Which share of S replaced by Se brings the Debye temperature of Li2S (antifluorite) to 577.36 K? We accept results within 10.00 K. Each run is done with UPET at the PET-OMAD-S level. Only the settings 0, 25, 50, 75 and 100 % are available for runs.

The search begins at 25 %, with a result of 500.86 K. The value is below the target. To find the direction, a second run is made at 0 %. The result is 570.96 K. That is within the tolerance of the target. The search ends here.